In this part I wanted to find out at which biaxial strain in the (0001) plane the density of Ge2PbTe3 (P-3m1) reaches 6.95 g/cm³, within 0.01 g/cm³. To answer this I ran calculations with PET-MAD-S 1.6 in UPET. My calculations are limited to the settings -0.5, 0, +0.5 and +1 %.

I began with a run at +0.5 %, which gave 6.88 g/cm³.

Because stretching a crystal usually lowers its density, and my value was too low, I tried -0.5 % next and obtained 6.95 g/cm³. Since this lies within the tolerance, I took it as the final result and stopped.